Target volume per atom for PbTiO3 (P4mm): search over strain along [110] under uniaxial stress

For PbTiO3 (P4mm), we look for the strain along [110] under uniaxial stress at which the volume per atom equals 12.66 Å³ to within 0.01 Å³. Each run uses PBEsol in VASP. The setting can take the values -1.6, -0.8, 0, +0.8 and +1.6 %, and runs at intermediate settings are not possible.

At 0 %, the first result is 12.59 Å³. The result falls short of the target. To find the direction, we run at −1.6 % and obtain 12.80 Å³. From the last two runs, a linear estimate gives −0.53 %. At −0.8 %, the closest available setting, the result is 12.66 Å³. With this, the target is met and the search is complete.